Finding the number of layers at which GeSe (Pnma) reaches a target band gap

We want the number of layers at which GeSe (Pnma) has a band gap of 0.93 eV. A tolerance of 0.01 eV is allowed. The runs use LDA in CP2K. These calculations start from structures relaxed with rVV10. Runs are possible only at 1, 2, 3 and 4 layers.

At 4 layers, the first run gives 0.88 eV. As the first run was made at an end of the range and fell short, there is just one direction left to explore. Trying 3 layers gives 0.93 eV. This is within the tolerance. The search ends after two runs.